We look for the biaxial strain in the (11-20) plane that brings the band gap of Ga5InN6 (R3) to 1.226 eV. A deviation of 0.008 eV is allowed. The method is PBE, in VASP. We can run the calculation at -0.8, 0, +0.8 and +1.6 % only.

The calculation at +0.8 % comes first. It gives 1.087 eV. The result is too low. To find which way to go, the next run is at -0.8 %. It gives 1.246 eV. Between -0.8 % and +0.8 % the target is crossed. The next setting is 0 %. It gives 1.204 eV. No setting meets the target. The settings -0.8 % and 0 % are neighbours, and 1.226 eV lies between their results. Neither is close enough. The nearest is -0.8 %, which gives 1.246 eV. Linear interpolation puts the target at about -0.42 %.